We search 10 crystals of three elements for one with a longitudinal speed of sound of 6.08 km/s (to within 0.20 km/s), calculating candidates one by one with r2SCAN+rVV10 in the unnamed plane-wave code. The candidates and their known mean atomic mass are as follows.

```
candidate,structure,mean atomic mass (u)
Ca2PbO4,Pbam,50.2
WPbO4,I4_1/a,75.8
ScInO3,R-3,41.6
SnPb3Te4,Pm-3m,156.3
MgSiP2,I-42d,28.6
GaInAs2,Amm2,83.6
Ge7SnTe4,Cm,94.8
Ca4Bi2O,I4/mmm,84.9
In3As2P,P3m1,87.5
Al2CdS4,spinel,42.1
```

Among crystals of three elements, a higher mean atomic mass has mostly gone with a lower longitudinal speed of sound in earlier results. We use this to pick candidates. The first candidate is GaInAs2, with a longitudinal speed of sound of 4.56 km/s. The value is too low, and Al2CdS4, having a lower mean atomic mass of 42.1 u, is therefore examined. It gives 6.20 km/s. The search ends here, since this crystal is the one that matches 6.08 km/s.